The mean nearest-neighbour distance of Hf2Ti2VN5 (C2/m) should come to 2.0885 Å (tolerance 0.0009 Å). The biaxial strain in the (001) plane is varied, and each setting is calculated with PBEsol in VASP. Runs can be done only at -1, 0, +1 and +2 %.

First run at 0 %: 2.0780 Å. Current value too low. As stretching a crystal usually moves its atoms apart, +1 % is the setting to try now. It gives 2.0838 Å. On a linear estimate the target lies at about +1.8 %. The closest setting that can be run is +2 %: 2.0886 Å. This meets the target of 2.0885 Å. Search ends.